Which of 14 crystals of space group Cm has a minimum direct gap of 1.36 eV, within 0.10 eV? The minimum direct gap is calculated with HSE06@PBE in GPAW 26.7.0, one candidate at a time. A separate relaxation with LDA gave the crystal structures used here. For all candidates, the mean atomic mass is known in advance. It is given below.

```
candidate      mean atomic mass (u)
In2IBr                       109.11
Al3GaSbAs3                    62.15
GaInTe3                      113.47
Cd6Te3SeS2                   100.03
Ga2Cd3SiO8                    45.20
ZnCd3S4                       66.36
Al2In2As3P                    67.42
MgZnO2                        30.42
Mg5CdO6                       27.49
Ta2O5                         63.13
GaInSe3                       84.29
Cs2Cd2Sb2SeS5                 81.12
Al2GaInS6                     43.09
GaIn3N4                       58.78
```

Earlier results for crystals of space group Cm show that those with a higher mean atomic mass mostly have a smaller minimum direct gap. This guides the choice of candidate.

First comes In2IBr. Its result is 1.04 eV.

Too low. The next candidate should have a lower mean atomic mass. Cd6Te3SeS2, at 100.03 u, gives 1.35 eV.

This is the crystal that was sought.